At what biaxial strain in the (110) plane does SrTiO3 (cubic perovskite) have a minimum direct gap of 3.530 eV, within 0.010 eV? G0W0@PBE runs in ABINIT are used to find out. Structures come from an earlier relaxation with PBE. The available settings are -3.6, -2.4, -1.2 and 0 %, and nothing in between can be run.

Run one: 0 %, giving 3.576 eV. Already at an end of the range, the first run gave a value that is too high. That leaves settings on one side only. Next is -2.4 %, which gives 3.469 eV.

Drawing a straight line through the last two results puts the target at about -1.0 %. The run at -1.2 %, the nearest setting, gives 3.532 eV. Close enough to 3.530 eV. The search stops after three runs.